# Volume per atom of V3B2 (P4/mbm) as a function of biaxial strain in the (001) plane

Goal: find the biaxial strain in the (001) plane at which V3B2 (P4/mbm) has a volume per atom of 9.78 Å³, within 0.02 Å³. We use PBEsol calculations in GPAW 26.7.0. Values are available at -1.6, -0.8, 0, +0.8 and +1.6 %. Other settings have no entries.

First run: at 0 %, 9.69 Å³. The last value was too low. It is known that stretching a crystal usually gives it more volume. The next run therefore uses +0.8 %, and the result is 9.79 Å³. The run at +0.8 % gives 9.79 Å³ and meets the target of 9.78 Å³. It took two runs in all. For exactly 9.78 Å³, interpolation between the runs gives about +0.720 %.